## Density of TaSi4C5 (P3m1) as a function of biaxial strain in the (0001) plane

At which biaxial strain in the (0001) plane does the density of TaSi4C5 (P3m1) come to 5.33 g/cm³, within 0.01 g/cm³? Runs with r2SCAN in VASP were made to find out. No runs were possible between or beyond the listed settings, which were -1.5, -0.75, 0, +0.75 and +1.5 %.

At 0 %, the first run gave 5.26 g/cm³.

So far the value had been too low. It is known that stretching a crystal usually lowers its density. On that basis -0.75 % was chosen next, and it gave 5.33 g/cm³.

That met the target of 5.33 g/cm³ within the tolerance, so the search stopped.